# Selecting from crystals of three elements by effective electron mass

Which of 11 crystals of three elements has an effective electron mass of 0.172 mₑ, within 0.020 mₑ? The effective electron mass is calculated for one candidate at a time with PW91 in GPAW. The crystal structures had been relaxed with PBEsol before these calculations. As a starting point, the table below gives the minimum direct gap of each candidate, taken from earlier calculations.

| candidate | structure | minimum direct gap (eV) |
|---|---|---|
| Si3GeO8 | C2 | 4.91 |
| SnSiO4 | P2_1 | 3.20 |
| HfZnO3 | R3c | 3.65 |
| Ag2CO3 | C2/m | 0.39 |
| ZnHgS2 | P3m1 | 0.45 |
| LiYTe2 | R-3m | 2.01 |
| NaHO | P2_1/m | 3.20 |
| Li4TeO5 | P-1 | 3.08 |
| Si2GeO6 | C2 | 5.01 |
| Zn4SeS3 | P-43m | 1.89 |
| Al2HgS4 | I-4 | 2.26 |

In crystals of three elements, as earlier results show, those with a larger minimum direct gap mostly also have a larger effective electron mass. The search is directed accordingly. The first candidate is LiYTe2, with an effective electron mass of 0.372 mₑ. This is too high, so a crystal with a smaller minimum direct gap comes next: ZnHgS2, whose minimum direct gap is 0.45 eV. It gives 0.073 mₑ. Since the result is too low, the next candidate should have a larger minimum direct gap. We choose Zn4SeS3, with 1.89 eV, and obtain 0.159 mₑ. This value agrees with the target of 0.172 mₑ within the tolerance, so this crystal is the one looked for.